To find the biaxial strain in the (001) plane giving SiGe4 (Imma) a volume per atom of 21.7 Å³ (tolerance 0.1 Å³), a series of Tersoff calculations was run in LAMMPS. Runs are limited to -3, -1.5, 0, +1.5 and +3 %.

The first run, at 0 %, gives 22.1 Å³.

The last value is too high. Because stretching a crystal usually gives it more volume, the search moves to -3 %. The result there is 21.2 Å³.

The linear estimate is -1.3 %. The next run is therefore at -1.5 %, and it gives 21.7 Å³.

The target is reached at -1.5 % (21.7 Å³), after three runs.